The maximum gap near the Fermi level across point defects in crystals that contain silicon: finding a match

The task is to find, among 12 point defects in crystals that contain silicon, a crystal whose maximum gap near the Fermi level is 2.27 eV to within 0.10 eV. Each candidate is calculated in turn with PBE, using VASP.

The table below lists the distance to the site's neighbours of every candidate, taken from earlier calculations.

```json
[
  {"candidate": "ZrSi2Ge3N8", "crystal structure": "Imm2", "defect": "Sn-doped, cell of 28 atoms", "mean distance to neighbours (Å)": 2.142},
  {"candidate": "Mg4SiGeO8", "crystal structure": "P3m1", "defect": "Sb-doped, cell of 28 atoms", "mean distance to neighbours (Å)": 2.360},
  {"candidate": "SiGeO4", "crystal structure": "Pnc2", "defect": "Ga-doped, cell of 24 atoms", "mean distance to neighbours (Å)": 1.969},
  {"candidate": "HfSiO4", "crystal structure": "P6_3mc", "defect": "25% In", "mean distance to neighbours (Å)": 2.051},
  {"candidate": "Si13Ge", "crystal structure": "R3m", "defect": "2.56% Sb", "mean distance to neighbours (Å)": 2.597},
  {"candidate": "Zr2SiSnO8", "crystal structure": "I-4m2", "defect": "Al-doped, cell of 48 atoms", "mean distance to neighbours (Å)": 1.765},
  {"candidate": "Mg2SiSnN4", "crystal structure": "C2", "defect": "Al-doped, cell of 32 atoms", "mean distance to neighbours (Å)": 1.915},
  {"candidate": "Si2Ge", "crystal structure": "Cm", "defect": "As-doped, cell of 36 atoms", "mean distance to neighbours (Å)": 2.456},
  {"candidate": "TiSiO4", "crystal structure": "Pnc2", "defect": "Zr-doped, cell of 24 atoms", "mean distance to neighbours (Å)": 2.091},
  {"candidate": "Mg2SiGeN4", "crystal structure": "Pc", "defect": "O-doped, cell of 32 atoms", "mean distance to neighbours (Å)": 2.027},
  {"candidate": "Si5Ge3", "crystal structure": "Cm", "defect": "8.33% Bi", "mean distance to neighbours (Å)": 2.689},
  {"candidate": "ZrPtSi", "crystal structure": "half-Heusler", "defect": "Lu-doped, cell of 24 atoms", "mean distance to neighbours (Å)": 2.728}
]
```

The choice of candidates is guided by earlier results for point defects in crystals that contain silicon, in which a larger distance to the site's neighbours mostly comes with a smaller maximum gap near the Fermi level.

The first candidate is Al-doped Zr2SiSnO8, and the calculation gives 3.24 eV. Because the value is above the target, we look for a larger distance to the site's neighbours and take HfSiO4 with 25% In (2.051 Å). Its result is 3.49 eV. Contrary to the rule of thumb, HfSiO4 with 25% In takes us further from the target. Clearly the distance to the site's neighbours does not decide everything, and the search goes on. Since we are above the target, the next candidate should have a larger distance to the site's neighbours. We choose Sb-doped Mg4SiGeO8, whose distance to the site's neighbours is 2.360 Å, and get 1.54 eV. From the last two results, a linear estimate gives a distance to the site's neighbours of roughly 2.244 Å. Among the candidates left, Sn-doped ZrSi2Ge3N8 is nearest with 2.142 Å. The result is 1.52 eV. Against our expectation, the result for Sn-doped ZrSi2Ge3N8 moved away from the target, a reminder that the distance to the site's neighbours is only a rough guide. The search continues. Since we are below the target, the next candidate should have a smaller distance to the site's neighbours. We choose Zr-doped TiSiO4, whose distance to the site's neighbours is 2.091 Å, and get 2.32 eV. The search among the crystals is complete, since this one meets the target of 2.27 eV.